### Determination of the biaxial strain in the (0001) plane at which SrCa2F6 (P-3m1) attains a target band gap

The aim was to find the biaxial strain in the (0001) plane for which the band gap of SrCa2F6 (P-3m1) equals 7.050 eV to within 0.010 eV. To this end, PBEsol calculations were run with FLEUR MaX-R8.1. Runs are available at -3.6, -2.4, -1.2 and 0 % only.

The first run, at 0 %, gave 6.988 eV.

A value below the target was obtained in the first run, which used a setting at one end of the range. The search is therefore continued on the one remaining side, with -2.4 %. The result is 7.120 eV.

A linear estimate from the two most recent runs gives about -1.1 %. Since -1.2 % is the nearest available setting, it was used. The result was 7.055 eV.

The tolerance is met, and the search is concluded with three runs in total.

A record of the runs, in the order in which they were made, is given below.

```
strain (%)  band gap (eV)
0                   6.988
-2.4                7.120
-1.2                7.055
```